At which pressure does the lattice parameter a of NbV2Si6 (C222) reach 4.6096 Å, within 0.0020 Å? We answer this with MACE-MPA-0 calculations in MACE. Keep in mind that runs can be done at 0, 2, 4 and 6 GPa and nowhere in between.

The first run, at 0 GPa, gives 4.6553 Å.
The current value is too high. Since pressure usually shortens the lattice parameters, we choose 4 GPa, and the result is 4.6228 Å.
A linear estimate from the last two runs points to about 5.6 GPa, so we run at 6 GPa, the closest setting, and get 4.6083 Å.
The result is within the tolerance, so no more runs are needed. The search took three runs.